## Volume per atom of Si3Ge2Sn3C4 (P3m1) and the pressure required for a given value

Which pressure gives Si3Ge2Sn3C4 (P3m1) a volume per atom of 14.36 Å³, to a tolerance of 0.10 Å³? Runs with PBE in VASP settle the question. Results can be obtained at 0, 5, 10 and 20 GPa and at no other setting.

The search begins at 10 GPa, which gives 15.30 Å³. It is known that pressure lowers the volume per atom. With the current value too high, the appropriate next setting is therefore 20 GPa, giving 14.34 Å³. The result meets the target within the tolerance, and the search stops here, after two runs. The runs, interpolated, put exactly 14.36 Å³ at a setting of about 19.79 GPa.